Among 11 crystals of space group P4/mmm, one with a bulk modulus of 126.11 GPa within 8.00 GPa is sought. PBEsol calculations in the unnamed plane-wave code, one candidate at a time.

Earlier calculations give the mean nearest-neighbour distance of each candidate:

| candidate | mean nearest-neighbour distance (Å) |
|---|---|
| TiGa2Ag | 2.7738 |
| ScAlN2 | 2.1450 |
| TaCo2Cu | 2.5219 |
| ZrAl6W | 2.7231 |
| TiCrCN | 2.0522 |
| BaCaNb2O6 | 2.1657 |
| CdPbSe2 | 2.9354 |
| La2GaIn | 3.2622 |
| GaAlAs2 | 2.6356 |
| In4AgAu | 2.8347 |
| NbRu | 2.7249 |

For crystals of space group P4/mmm, earlier results link a larger mean nearest-neighbour distance mostly to a lower bulk modulus. The choice of candidates follows this.

NbRu first. Its bulk modulus comes out as 255.09 GPa. The value is above the target, so the next candidate has a larger mean nearest-neighbour distance. This is La2GaIn (3.2622 Å), which gives 55.75 GPa. By a straight line through the last two results, the target lies near a mean nearest-neighbour distance of 3.0726 Å. CdPbSe2, at 2.9354 Å, comes nearest and gives 59.59 GPa. Since the result falls short, the next pick has a smaller mean nearest-neighbour distance: TiGa2Ag at 2.7738 Å, yielding 120.60 GPa. Match found after four runs: this crystal meets 126.11 GPa within tolerance.